We sought the biaxial strain in the (001) plane at which the mean nearest-neighbour distance of ZnAlGaO4 (Imma) reaches 1.9334 Å to within 0.0007 Å, using PBEsol calculations in VASP. Runs are available at -2.4, -1.2, 0, +1.2 and +2.4 % and at no other settings.

We began at −2.4 %, which yielded 1.9270 Å.

The next setting, 0 %, was selected on physical grounds: the value so far was too low, and stretching a crystal usually moves its atoms apart. This run gave 1.9374 Å.

From a linear estimate through the last two runs, the target should be reached at roughly −0.9 %. At −1.2 %, the closest accessible setting, the value was 1.9331 Å.

The result is within the tolerance, and no further runs were needed. In total the search took three runs.